A crystal with a set Young's modulus among crystals of three elements

Candidates: 11 crystals of three elements. Wanted: a Young's modulus of 281.81 GPa, tolerance 10.00 GPa. The Young's modulus is computed candidate by candidate with SG4 in VASP 6.6.1. Known mean nearest-neighbour distances from earlier calculations, listed by candidate:

| candidate | mean nearest-neighbour distance (Å) |
|---|---|
| HfCdN2 (I4_1/amd) | 2.20 |
| BaZrO3 (cubic perovskite) | 2.26 |
| Ga2TeS2 (I4_1md) | 2.34 |
| Sc2AlGa (P4/mmm) | 2.89 |
| Ga3InSb4 (P-43m) | 2.67 |
| BaGeO3 (cubic perovskite) | 2.11 |
| Hg2SeS (P-4m2) | 2.58 |
| SrGeO3 (cubic perovskite) | 2.06 |
| AlIn3O4 (Amm2) | 2.01 |
| CaGeO3 (cubic perovskite) | 2.02 |
| ScCuSe2 (I-42d) | 2.45 |

Among crystals of three elements, a larger mean nearest-neighbour distance mostly goes with a lower Young's modulus. This is known from earlier results. The search uses it to pick candidates.

1. The search starts with CaGeO3, which gives 308.11 GPa.
2. The value is too high, so the search moves to a larger mean nearest-neighbour distance. SrGeO3 has 2.06 Å, and its result is 307.73 GPa.
3. That is too high. Next comes a crystal with a larger mean nearest-neighbour distance: BaGeO3, at 2.11 Å. It gives 283.38 GPa.

This crystal fits. The search is complete after three runs.